This section determines the biaxial strain in the (0001) plane required for AlGaIn2P4 (R3m) to reach a density of 4.201 g/cm³ within 0.009 g/cm³. All runs were performed in UPET at the PET-OMAD-S level. Calculations are available only at -1.6, -0.8, 0, +0.8 and +1.6 %.

The first run, at 0 %, gave 4.100 g/cm³. It is known that stretching a crystal usually lowers its density. Because the current value is too low, -1.6 % was chosen next, and it yielded 4.195 g/cm³. With this result inside the tolerance, the search was concluded after two runs.